At which pressure does the density of LaRh3 (R-3m) reach 10.30 g/cm³, within 0.04 g/cm³? Calculations with PET-OMat-S in UPET are used to find out. For this, the options are 0, 3, 6, 9 and 12 GPa, with nothing outside that list.

The first run, at 0 GPa, gives 10.10 g/cm³. So far the result is too low, and pressure raises the density. That points to 6 GPa, and the run there gives 10.50 g/cm³. A linear estimate from the last two runs points to about 3.0 GPa. The closest setting we can use is 3 GPa, and it gives 10.30 g/cm³. That is within tolerance of the target, so the search stops here after three runs.

Below is a summary of all runs, in the same order in which they were carried out.

```
pressure (GPa)  density (g/cm³)
0                         10.10
6                         10.50
3                         10.30
```